I searched for the share of P replaced by As that gives InBPN (P3m1) a volume per atom of 14.77 Å³, accepting a deviation of 0.05 Å³. All runs used PBEsol with VASP 6.6.1. It should be said that the calculations are restricted to 0, 25, 50, 75 and 100 %.

At 75 %, the calculation gives 14.51 Å³.
Too low, but with only one run the direction is unknown. A run at 25 % gave 13.97 Å³.
Drawing a straight line through the two most recent points puts the target near 99 %, so the next run is at 100 %, the closest setting available, and it yields 14.79 Å³.
This lies within the tolerance, so the search ends here.